The question is at which shear strain between [110] and [001] the mean nearest-neighbour distance of GaSb (zinc blende) comes to 2.6663 Å, within 0.0020 Å. The runs use vdW-DF-C09 in SIESTA 5.4.2. Only the settings 0, +2.25, +4.5 and +6.75 % can be computed.

At +6.75 %, the first run gives 2.6419 Å. Run 1 was at an end of the available range. The value was too low. The search continues on the one remaining side. Setting +2.25 % gives 2.6609 Å. The last two runs define a straight line. It meets the target near +1.0 %. The closest setting is 0 %, which gives 2.6705 Å. Between 0 % and +2.25 % there is no further setting. The target 2.6663 Å lies between their results. Neither is within the tolerance. We report 0 % as the closest, with 2.6705 Å. A straight line through the two results gives about +1.0 %.